Which of 15 sheets that contain platinum has a band gap of 1.35 eV, within 0.05 eV? To find out, the band gap is calculated with PBE+D3(BJ) in GPAW 26.7.0, one candidate at a time. From earlier calculations, the mean nearest-neighbour distance of each candidate is already known:

```
candidate                       form  mean nearest-neighbour distance (Å)
PtS2              parallel, S over S                                 2.39
TiPtTe3S                    2 layers                                 2.55
PtTe2           parallel, Te over Te                                 2.69
VPtTe2Se2                   2 layers                                 2.52
PtTe                    single layer                                 2.60
Tl2Pt4Bi3I3                 2 layers                                 2.76
Pt2TeSe2S               single layer                                 2.53
Pt3Te2Se4               single layer                                 2.58
PtTeSe       turned 180°, Te over Se                                 2.59
Pt2SnSe5S                   2 layers                                 2.50
Pt2SnS6                 single layer                                 2.42
PtAsBr                      2 layers                                 2.55
ZrPtSe2S2               single layer                                 2.48
Pt4Te2SeS5              single layer                                 2.47
HfPtS4                  single layer                                 2.45
```

Earlier results for sheets that contain platinum show that those with a larger mean nearest-neighbour distance mostly have a smaller band gap. This guides the choice of the next candidate.

For ZrPtSe2S2, the first candidate, the result is 0.51 eV.

The value falls short, which calls for a smaller mean nearest-neighbour distance. Next comes PtS2, with 2.39 Å, and it yields 1.33 eV.

The value lies within the tolerance, which makes this crystal the answer to the search.